A search was undertaken among 13 crystals of two elements for a minimum direct gap of 1.6 eV, within 0.1 eV. Candidates are treated individually, with LDA in SIESTA. The geometries were not relaxed in the present calculations. They had been relaxed earlier with rVV10. Each candidate's mean atomic mass, known beforehand, is given in the following table.

| candidate | structure | mean atomic mass (u) |
|---|---|---|
| SiC | zinc blende | 20 |
| SnSe | Pnma | 99 |
| BN | P6_3/mmc | 12 |
| CrCl3 | R-3 | 40 |
| GeTe | Pnma | 100 |
| ScCl3 | R-3 | 38 |
| GeTe | wurtzite | 100 |
| GeTe | rock salt | 100 |
| ZrS2 | R-3m | 52 |
| MoS2 | P6_3/mmc | 53 |
| SnS2 | R-3m | 61 |
| FeCl3 | R-3 | 41 |
| SnS2 | CdI2 type | 61 |

The choice among the candidates draws on earlier results for crystals of two elements, in which those with a higher mean atomic mass mostly have a smaller minimum direct gap.

The search started from SnS2 (CdI2 type), for which the calculated minimum direct gap is 1.1 eV. Since the value falls short of the target, the next candidate was chosen with a lower mean atomic mass. This is ZrS2, at 52 u, and the result was 1.3 eV. The last two results, taken on a straight line, point to a mean atomic mass of approximately 38 u. This is best matched among the remaining crystals by ScCl3, with 38 u. The result was 3.6 eV. The last result is too high, so a crystal with a higher mean atomic mass was taken next: FeCl3, with a mean atomic mass of 41 u. It gave 0.5 eV. Because the result is too low, a candidate with a lower mean atomic mass followed, namely CrCl3 with 40 u. The calculated value is 1.6 eV. This crystal meets the requirement, and the search is accordingly closed.